**A crystal with a chosen maximum zone-centre phonon frequency without LO shift among crystals that contain lithium**

We look for a crystal among 11 crystals that contain lithium with a maximum zone-centre phonon frequency without LO shift of 317.35 cm⁻¹. A result within 20.00 cm⁻¹ counts. Each candidate is calculated on its own with vdW-DF-C09 in SIESTA.

Earlier calculations give the mean nearest-neighbour distance for each candidate. They are listed in the table below.

| candidate | mean nearest-neighbour distance (Å) |
|---|---|
| LiLaBr4 (R-3m) | 2.92 |
| Li2SiTe3 (Imm2) | 2.59 |
| Li2Sn (antifluorite) | 2.84 |
| LiSbSeO (R3m) | 2.50 |
| Li2TaNbO6 (R-3) | 1.99 |
| Li2Te (antifluorite) | 2.82 |
| Li2VSbO6 (R-3) | 1.90 |
| Li2SnTe3 (Imm2) | 2.72 |
| LiBiBr4 (R-3m) | 2.89 |
| LiAsBr4 (R-3m) | 2.74 |
| LiFeN (P6_3mc) | 1.93 |

Among crystals that contain lithium, a larger mean nearest-neighbour distance mostly goes with a lower maximum zone-centre phonon frequency without LO shift. This is known from earlier results. It guided my choice. The search begins with Li2TaNbO6. Its maximum zone-centre phonon frequency without LO shift is 893.19 cm⁻¹. The value is too high, so the next crystal needs a larger mean nearest-neighbour distance. We try LiLaBr4 (2.92 Å) and get 275.10 cm⁻¹. A linear estimate from the last two results gives a mean nearest-neighbour distance of about 2.86 Å. Li2Sn is the closest of the remaining candidates, with 2.84 Å. It gives 305.20 cm⁻¹. This is within the tolerance of the target. So this is the crystal we were looking for.